Goal: find the biaxial strain in the (0001) plane at which the volume per atom of Hf2CrN3 (P-3m1) equals 10.948 Å³ to within 0.030 Å³. Method: PET-OMat-S calculations in UPET 0.3.1. Runs can be done at 0, +1.5, +3 and +4.5 %, and at no other setting.

Starting at 0 %, the calculation gives 10.620 Å³. The next run uses +1.5 % and gives 10.777 Å³. This choice follows from two facts: the value so far is too low, and stretching a crystal usually gives it more volume. A straight line through the last two runs reaches the target at about +3.1 %. The nearest available setting is +3 %, and it gives 10.959 Å³. This is within the tolerance, so the search ends.